**The Young's modulus of crystals that contain cadmium: picking a crystal that meets a target**

We are looking for a Young's modulus of 18.1 GPa, within 4.0 GPa, among 12 crystals that contain cadmium. The Young's modulus is calculated for one crystal at a time, with SevenNet-l3i5+D3(BJ) in SevenNet.

The table below lists the mean nearest-neighbour distance of each candidate, known from earlier calculations.

```
candidate	mean nearest-neighbour distance (Å)
Mg4ZnCdTe6 (Cm)	2.74
Mg3CdO4 (P-43m)	2.02
Cd4SiSnO8 (P2/m)	2.05
Cs2ZnCdO3 (Pc)	2.29
Cd2GeSnO6 (R3)	2.00
Zn3CdHg2Se6 (Cm)	2.52
NaLi5CdBr8 (Immm)	2.73
Cs3CdCl5 (I4/mcm)	2.93
Mg6Zn4CdHgO12 (P1)	2.00
Cs2CdS2O6 (R-3m)	1.91
Al6Cd4SO12 (I-43m)	1.88
Mg3ZnCd2Se3S3 (P31m)	2.45
```

This trend holds for crystals that contain cadmium in earlier results: a larger mean nearest-neighbour distance mostly comes with a lower Young's modulus. It helps us decide which candidate to try.

Our first calculation is for Zn3CdHg2Se6, and it gives a Young's modulus of 37.6 GPa. That's above the target. Next is NaLi5CdBr8, whose mean nearest-neighbour distance is larger at 2.73 Å, and it gives 38.3 GPa. This time the rule of thumb failed: NaLi5CdBr8 took us further from the target. The mean nearest-neighbour distance alone does not decide the outcome. Since the result exceeds the target, the next candidate has a larger mean nearest-neighbour distance. This is Cs3CdCl5 (2.93 Å), which gives 17.0 GPa. That matches the target of 18.1 GPa, so the search ends with this crystal.